We sought the pressure at which the volume per atom of SnSeS (P3m1) reaches 22.42 Å³, within 0.04 Å³. The volume per atom was calculated with LDA in CP2K. Only 0, 0.5, 1 and 1.5 GPa are available as settings for the runs.

We started at 0.5 GPa. This gives 22.69 Å³. The current result is too high. Because pressure lowers the volume per atom, the search moved to 1.5 GPa, which gave 22.15 Å³. A straight line through the last two runs reaches the target at about 1.00 GPa. The nearest available setting is 1 GPa, which gives 22.40 Å³. This lies within the tolerance, which ends the search after three runs.

The table below lists all runs in the order in which they were made.

```
pressure (GPa)	volume per atom (Å³)
0.5	22.69
1.5	22.15
1	22.40
```